Search over the biaxial strain in the (111) plane for a desired strain normal to the plane of ZnSe (zinc blende)

We want to find the biaxial strain in the (111) plane at which ZnSe (zinc blende) has a strain normal to the plane of 1.2 %, allowing a tolerance of 0.1 %. The calculations use PBE in VASP 6.6.1. The calculations are restricted to the following settings: -2, -1, +1 and +2 %.

The first run, at +2 %, gives −1.2 %. Because a crystal that is stretched in a plane usually gets thinner across it, a result that is too low tells us which side of the range to try next. We therefore choose +1 % and obtain −0.6 %. Based on a linear estimate through the last two runs, the target should lie at about −2.0 %. At −2 %, the nearest available setting, the result is 1.2 %. This is within the tolerance, and the search ends with three runs in total.